### Searching crystals of space group P-4m2 for a chosen estimated Vickers hardness

This example shows how to search 13 crystals of space group P-4m2 for an estimated Vickers hardness of 3.12 GPa, to within 0.10 GPa, by calculating the estimated Vickers hardness of one candidate at a time with SevenNet-l3i5 in SevenNet.

From earlier calculations we already know the mean nearest-neighbour distance of each candidate:

| candidate | mean nearest-neighbour distance (Å) |
|---|---|
| Al2SbAs | 2.5716 |
| In2SbP | 2.6894 |
| In6SbAs2P3 | 2.6394 |
| SiGeSn2 | 2.6187 |
| Al4AsP3 | 2.3906 |
| SiGe3 | 2.4406 |
| Ge3Sn | 2.5393 |
| Ga2SbP | 2.4843 |
| Al2SbP | 2.4952 |
| SiGe2Sn | 2.4916 |
| In4Sb3P | 2.7803 |
| In2SbAs | 2.7619 |
| Al3GaSb2P2 | 2.4942 |

Among crystals of space group P-4m2, a larger mean nearest-neighbour distance has mostly gone with a lower estimated Vickers hardness in earlier results, and this helps us decide what to try next.

We start with SiGeSn2, whose estimated Vickers hardness comes out as 3.45 GPa. We are above the target, so we go to In6SbAs2P3, whose mean nearest-neighbour distance is larger at 2.6394 Å. This gives 3.68 GPa. Against the rule of thumb, In6SbAs2P3 takes us further from the target. This shows that mean nearest-neighbour distance is not the only thing that matters, but we continue. Since the value is too high, we look for a larger mean nearest-neighbour distance. In2SbAs has 2.7619 Å, and its result is 2.44 GPa. A straight line through the last two results puts the target at a mean nearest-neighbour distance of about 2.6947 Å. Of the crystals left, In2SbP comes nearest, with 2.6894 Å, and it gives 3.06 GPa. That falls within the tolerance, so the search among the crystals is complete.